Pressure as a control parameter for the change in volume per atom of BeCdSi2P4 (I-4)

The question is at which pressure the change in volume per atom of BeCdSi2P4 (I-4) reaches −13.38 %, within 0.50 %. We answer it with PET-OMat-S calculations in UPET. Each run must use one of the settings 4, 8, 12 and 16 GPa. Other settings are not available.

Run 1 is made at 12 GPa. Result: −10.85 %. This is too high, and one point alone does not tell us which way to move. The second run, at 8 GPa, gives −7.88 %.

A straight line through the last two runs reaches the target at about 15.4 GPa. The nearest available setting is 16 GPa, which gives −13.42 %. The target is reached within the tolerance after three runs, and the search is complete.